**Selecting among crystals of four elements by net spin moment per atom**

Which of 16 crystals of four elements has a net spin moment per atom of 0.887 μB, within 0.050 μB? The net spin moment per atom is calculated with PBE in VASP, one candidate at a time. Structures used here come from an earlier relaxation with PBEsol. The table lists the density of states near the Fermi level of each candidate from earlier calculations.

| candidate | structure | DOS within 0.2 eV of the Fermi level (states/eV per atom) |
|---|---|---|
| Mn2GaCo4Pb | R-3m | 0.46 |
| VMnSbAs | P3m1 | 0.71 |
| Al4Co2NiIr | Pmmm | 0.42 |
| ZrCr3CN3 | P3m1 | 0.63 |
| La2HfNiO6 | P4/mmm | 0.19 |
| Y2MnCoO6 | P-6m2 | 0.42 |
| LaCrPO | P4/nmm | 0.34 |
| Ce2TiAlO6 | P4/mmm | 1.24 |
| MnFe3Ni2Pt2 | Pmmm | 1.00 |
| NbCr2AlTe6 | R3 | 0.42 |
| MnNiRhSn | F-43m | 0.74 |
| Y2CoNiO6 | P-6m2 | 0.72 |
| VTl2CS | P-6m2 | 0.55 |
| TiSi2SnC2 | P3m1 | 0.41 |
| YCrAsS | P4/nmm | 0.25 |
| Mn2FeCu4Pt | Pmm2 | 0.57 |

The choice among crystals of four elements is guided by earlier results. Within crystals of four elements, a higher density of states near the Fermi level mostly comes with a larger net spin moment per atom.

First, VTl2CS is calculated: 0.176 μB. Too low, so the search moves to a higher density of states near the Fermi level. MnFe3Ni2Pt2, with 1.00 states/eV per atom, gives 1.718 μB. By a straight line through the two latest results, the target lies near a density of states near the Fermi level of 0.76 states/eV per atom. The nearest remaining candidate is MnNiRhSn, with 0.74 states/eV per atom, which gives 1.056 μB. A linear estimate from the last two results gives a density of states near the Fermi level of about 0.67 states/eV per atom. Of the remaining candidates, VMnSbAs (0.71 states/eV per atom) is closest. It yields 0.916 μB. This is the crystal sought. The search took four runs.